Calculations with PBEsol in CP2K were used to find at which pressure the lattice parameter a of BaAlGeH (P3m1) came to 4.34 Å, within 0.01 Å. Calculations could be carried out only at 0, 2, 4 and 8 GPa.

The first run, at 0 GPa, gave 4.38 Å. The value so far was too high. Since pressure usually shortens the lattice parameters, the next run used 4 GPa, which gave 4.31 Å. From the last two runs, a linear estimate placed the target at roughly 2.3 GPa. The nearest setting available was 2 GPa, which gave 4.34 Å. With this value inside the tolerance, the search was complete after three runs.